## Which of the crystals that contain barium has the band gap we want?

There are 10 crystals that contain barium to choose from, and the target is a band gap of 1.805 eV, within 0.200 eV. Each candidate gets its own PBEsol calculation in GPAW 26.7.0. Already on hand for all candidates is the mean atomic mass, given below.

```
candidate,mean atomic mass (u)
BaZr2SnO6 (P4/mmm),53
BaRu2As2 (I4/mmm),98
Ba2Hf2P3I3 (P-6m2),111
BaSrZrSnO6 (F-43m),53
BaTaNO2 (P4/mmm),73
Ba2CaF6 (P-3m1),48
Ba2WPbO6 (I4/m),76
BaSrAlGa3 (P3m1),77
BaSrMgTeO6 (F-43m),47
BaCaS2 (R-3m),60
```

Among crystals that contain barium, a higher mean atomic mass has mostly gone together with a smaller band gap in earlier results, and that pattern guides the search.

Starting with BaSrMgTeO6, the calculation gives 2.368 eV. Too high, then. Next is BaSrZrSnO6, whose mean atomic mass of 53 u is higher, and it yields 4.240 eV. Here BaSrZrSnO6 goes the wrong way, which shows that mean atomic mass is not the whole story. The search continues. Since the value is above the target, BaSrAlGa3 follows, its mean atomic mass of 77 u being higher. It returns 0.000 eV. Joining the last two results with a straight line points to a mean atomic mass of roughly 67 u. That makes BaTaNO2, with 73 u, the next choice. It returns 0.220 eV. Since the value is below the target, BaCaS2 follows, its mean atomic mass of 60 u being lower. It returns 1.861 eV. This crystal fits, and the search ends here.